**Screening crystals that contain silicon for a wanted longitudinal speed of sound**

Question: which of 10 crystals that contain silicon has a longitudinal speed of sound of 6.28 km/s, within 0.10 km/s? The longitudinal speed of sound is calculated for one candidate at a time, with CHGNet 0.3.0 in the chgnet package. Known mean atomic masses of the candidates:

```
candidate    structure  mean atomic mass (u)
ZnSiP2           I-42d                 38.85
WSi3Pb3O12          R3                 56.93
SnSiO4            Cmmm                 35.13
Si2Sn             P3m1                 58.29
SiGe         rock salt                 50.36
CoSi2         fluorite                 38.37
TiZnNi3SiO8        R3m                 31.81
Y2Si2O7           C2/m                 31.45
TiZn4SiO8        F-43m                 33.25
Si3N4            Fd-3m                 20.04
```

Earlier results for crystals that contain silicon show that those with a higher mean atomic mass mostly have a lower longitudinal speed of sound. This guides the choice.

Starting with SnSiO4, the longitudinal speed of sound comes out at 7.53 km/s.

The result is above target. Next comes ZnSiP2, whose mean atomic mass is higher at 38.85 u, and it gives 4.72 km/s.

Linear estimate: target at a mean atomic mass near 36.78 u. Of the remaining candidates, CoSi2 at 38.37 u comes closest. Result: 6.30 km/s.

Match found. The search ends with this crystal.